**Choosing the pressure for a set lattice parameter b in AlGa2InSb4 (Cm)**

Wanted is the pressure at which the lattice parameter b of AlGa2InSb4 (Cm) comes to 4.3416 Å, give or take 0.0070 Å. The answer comes from calculations with LDA in SIESTA 5.4.2. Results can be obtained at 0, 1.5, 3, 4.5 and 6 GPa only.

At 0 GPa, the first calculation gives 4.3825 Å.

So far the value is too high. It is known that pressure usually shortens the lattice parameters. This points to 3 GPa as the next setting. The result is 4.3091 Å.

The linear estimate from the last two runs is about 1.7 GPa. The next run uses the nearest available setting, 1.5 GPa, and gives 4.3434 Å.

This is within the tolerance. The search ends.